**Screening crystals that contain oxygen by effective electron mass**

Which of 12 crystals that contain oxygen has an effective electron mass of 0.387 mₑ, within 0.010 mₑ? We calculate the effective electron mass one candidate at a time with PBE in VASP.

Earlier calculations give the band gap for each candidate, as the table lists.

| candidate | structure | band gap (eV) |
|---|---|---|
| Bi2Sb2PClO4 | Cm | 1.15 |
| NaPb2BiO6 | P4mm | 0.30 |
| Si4BiSb3O14 | R-3m | 1.96 |
| Al2GaInCu4O8 | P2/m | 1.11 |
| YScAlInO6 | R3 | 3.73 |
| Ca3ZnO4 | R-3m | 3.00 |
| Ca4ZnO5 | I4/mmm | 2.44 |
| MgHfSi2O7 | C2 | 4.84 |
| SrMgC2O6 | Pmc2_1 | 4.27 |
| LiBiO2 | P6_3/mmc | 0.66 |
| SrZr2PbO6 | I4mm | 3.35 |
| Ba3SrIn4O10 | P1 | 0.94 |

The choice follows a trend from earlier results for crystals that contain oxygen: where the band gap is larger, the effective electron mass is mostly larger.

1. Our first calculation, for NaPb2BiO6, yields an effective electron mass of 0.296 mₑ.
2. Too low. We therefore turn to Ba3SrIn4O10, whose band gap is larger at 0.94 eV, and obtain 0.249 mₑ.
3. For Ba3SrIn4O10, the value moves the wrong way despite its band gap. So band gap is not the only factor, and the search continues. We are below the target and move to a larger band gap: Si4BiSb3O14, at 1.96 eV, yields 0.389 mₑ.

The result identifies this crystal as the one sought, which completes the search.